## GeSn3Se7S (single layer): solving for the biaxial strain in its plane that yields a given band gap

This search looks for the biaxial strain in its plane that brings the band gap of GeSn3Se7S (single layer) to 0.41 eV within 0.01 eV, using GPAW with PBEsol. The set of settings that can be run is fixed to -1, 0, +1 and +2 %.

The first run, at 0 %, gives 0.46 eV.

We are above the target, but one run does not give us a slope. At −1 %, the next run gives 0.41 eV.

The result falls within the tolerance, which completes the search.